## Locating a target maximum zone-centre phonon frequency without LO shift among crystals of four elements

The aim was to find which of 13 crystals of four elements has a maximum zone-centre phonon frequency without LO shift of 690.72 cm⁻¹ to within 30.00 cm⁻¹. Candidates were calculated one after another with UPET at the PET-OMat-S level. Below, the mean nearest-neighbour distance known from earlier calculations is tabulated for each of the candidates.

\begin{tabular}{lrr}
\hline
candidate & structure & mean nearest-neighbour distance (Å) \\
\hline
Ni2AuPdSn2 & P4/nmm & 2.6906 \\
Ga2FePt4Re & R-3m & 2.6092 \\
MnPbPF & P4/nmm & 2.3957 \\
TiCo3Ni3W & Pmm2 & 2.5119 \\
HfTi2SnO8 & P2 & 1.9639 \\
ZrTi3Si2Ge2 & Pmm2 & 2.6493 \\
NiCuSn2O6 & R3 & 2.0653 \\
Co3NiSi3Ge & R3 & 2.3277 \\
TaNbPtRu5 & Pmm2 & 2.7459 \\
CoCuSnBi & P3m1 & 2.5884 \\
ZrWMo2N4 & P-3m1 & 2.1813 \\
Zr2Si3Sn2C3 & R3m & 2.2035 \\
InB4PN4 & R3m & 1.6820 \\
\hline
\end{tabular}

Candidates were selected with the help of earlier results for crystals of four elements, which show that a larger mean nearest-neighbour distance mostly coincides with a lower maximum zone-centre phonon frequency without LO shift.

For TaNbPtRu5, the first candidate, the maximum zone-centre phonon frequency without LO shift was calculated as 198.36 cm⁻¹.

The result lay below the target. Accordingly, a candidate with a smaller mean nearest-neighbour distance was selected, namely Zr2Si3Sn2C3 (2.2035 Å), which gave 857.59 cm⁻¹.

A straight line through the last two results put the target at a mean nearest-neighbour distance of about 2.3408 Å. Of the candidates left, Co3NiSi3Ge came nearest, at 2.3277 Å, and gave 405.10 cm⁻¹.

The search did not yield the wanted crystal. According to the rule followed and the results collected, its mean nearest-neighbour distance should lie between 2.2035 Å and 2.3277 Å. No candidate that remains untried has a mean nearest-neighbour distance in this interval. The closest result was obtained for Zr2Si3Sn2C3, for which 857.59 cm⁻¹ was computed.